Which of 15 crystals that contain aluminium has a density of 15.944 g/cm³, to within 0.300 g/cm³? Calculations with WC in Quantum ESPRESSO, one candidate at a time, answer this.

For every candidate, the mean atomic mass is known in advance and is listed below.

| candidate | structure | mean atomic mass (u) |
|---|---|---|
| TaAl | CsCl type | 104 |
| KAlO2 | Fd-3m | 25 |
| YAlCO | P6_3mc | 36 |
| AlGaBi2 | P-4m2 | 129 |
| Al3Rh | Cu3Au type | 46 |
| AlInAu6 | P4/mmm | 165 |
| Al3Cu | P4/mmm | 36 |
| ScAlO3 | R-3c | 24 |
| TiNbAl2Ru4 | P4/mmm | 75 |
| LaAlP2 | P3m1 | 57 |
| ScAl | Fd-3m | 36 |
| InAlSb2 | P-4m2 | 96 |
| AlSb | Immm | 74 |
| AlNi3 | Cu3Au type | 51 |
| LaYAl2O6 | I-42m | 38 |

In earlier work on crystals that contain aluminium, the density has generally been higher where the mean atomic mass is higher, so we pick candidates with that in mind.

For ScAlO3, the first candidate, the calculated density is 4.211 g/cm³. The result is too low. Choosing a higher mean atomic mass, we take AlGaBi2, whose mean atomic mass is 129 u, and get 6.710 g/cm³. The value falls short of the target, which points to a higher mean atomic mass. The next candidate is AlInAu6, with 165 u, giving 15.867 g/cm³. This is the crystal we were looking for, so the search ends here.